Among 14 crystals that contain silver, a crystal with a Young's modulus of 42 GPa (tolerance 5 GPa) is sought. Each candidate is calculated separately with PET-OMat-S in UPET 0.3.1. Earlier calculations give the following values of formation energy for the candidates.

```
candidate          formation energy (eV/atom)
CoCu2Ag (P4/mmm)                       0.1833
SrAg2Se2 (P-3m1)                      -0.8795
TiAgRuW (P4mm)                         0.0287
CoCu2Ag (R-3m)                         0.2013
NiCu4Ag2 (I4mm)                        0.0572
Ag2Au2Pt (P2/m)                       -0.0576
Cu2Ag3PdSn2 (Pm)                      -0.0612
Ga3Ag2 (P-3m1)                         0.0418
Ag3BiS3 (R3c)                         -0.1492
HfTiAg3 (P4mm)                        -0.0270
TiAlAg6 (Pmm2)                         0.0209
Na2In3AgS6 (C2/m)                     -0.7057
Al3CuAg (P2/m)                        -0.0600
Nb2Cu3Ag (R-3m)                        0.2393
```

In earlier results for crystals that contain silver, crystals with a higher formation energy mostly also had a higher Young's modulus, and this is used to direct the search.

Run 1, Ag2Au2Pt: 90 GPa.

To lower the result, Na2In3AgS6 is chosen, whose formation energy is lower (-0.7057 eV/atom). Its value is 58 GPa.

Above target. Selecting a lower formation energy: SrAg2Se2, formation energy -0.8795 eV/atom, result 39 GPa.

The value lies within the tolerance around the target of 42 GPa, so this crystal is the one sought.